Which of 13 crystals of four elements has a volume per atom of 33.3 Å³, within 1.0 Å³? The volume per atom is calculated with RPBE in SIESTA 5.4.2, one candidate at a time.

The known mean atomic masses of the candidates are listed below.

```
candidate   structure  mean atomic mass (u)
YNi2B2C        I4/mmm                    40
La3Ge2N3O4       Immm                    56
BeCdSeS          P3m1                    58
HfTiNi2O6          R3                    44
Cs2LiLaCl6      Fm-3m                    62
Ba6NaLiN2       P-6m2                    88
Ba3InCdSb4         Cm                   125
HfSi2SnO8        Pmmm                    40
Ba2AgAuBi2      P-6m2                   166
ZrMoO4F2         Pmmm                    36
La3Ti2N3O4       Immm                    52
Mg2Al3InS8       R-3m                    36
CsScMo2O8       P-3m1                    41
```

Within crystals of four elements, mean atomic mass and volume per atom mostly rise together in earlier results, with a higher mean atomic mass giving a larger volume per atom. This guides which candidate comes next. The search starts with YNi2B2C, which gives 11.2 Å³. That lies below the target. Choosing a higher mean atomic mass leads to Ba3InCdSb4, at 125 u, which gives 37.6 Å³. The result is too high. Next is Ba6NaLiN2, whose mean atomic mass is lower at 88 u, and it gives 41.5 Å³. The result for Ba6NaLiN2 moved away from the target, against the rule of thumb, so mean atomic mass is not all that counts. The search goes on. Since the value is too high, BeCdSeS follows, with its lower mean atomic mass of 58 u. The result is 22.2 Å³. A linear estimate puts the target near a mean atomic mass of 75 u, so Cs2LiLaCl6, the nearest remaining at 62 u, comes next. The result is 33.5 Å³. This crystal meets the target within the tolerance, which ends the search.